### Determination of the pressure at which AlCuO2 (R-3m) attains a prescribed mean nearest-neighbour distance

The question addressed here is which pressure yields a mean nearest-neighbour distance of 1.8491 Å for AlCuO2 (R-3m), within 0.0020 Å. It is answered by PBEsol calculations in VASP. The settings accessible to the calculations are restricted to 0, 4, 8, 12 and 16 GPa.

Starting at 0 GPa, the calculation yields 1.8688 Å. The last value was found to be too high. This points to the side of 8 GPa, because pressure usually brings the atoms closer together, and a value of 1.8481 Å was obtained with that setting. This is within the tolerance of the target, 1.8491 Å, and the search was ended after two runs. Interpolating between the results, a value of exactly 1.8491 Å corresponds to a setting of approximately 7.61 GPa.